### Finding the strain along [110] under uniaxial stress that gives NaCuSe (P4/nmm) the wanted volume per atom

This entry tracks the search for the strain along [110] under uniaxial stress that brings the volume per atom of NaCuSe (P4/nmm) to 18.46 Å³, within 0.01 Å³, using PBEsol calculations in Quantum ESPRESSO 7.5. Runs exist for -2.4, -1.2, 0, +1.2 and +2.4 % and for no other settings.

At 0 %, the first result is 18.35 Å³.

The value so far is too low. Since stretching a crystal usually gives it more volume, the next setting to try is +2.4 %, which gives 18.46 Å³.

That is within the tolerance, so the search stops here.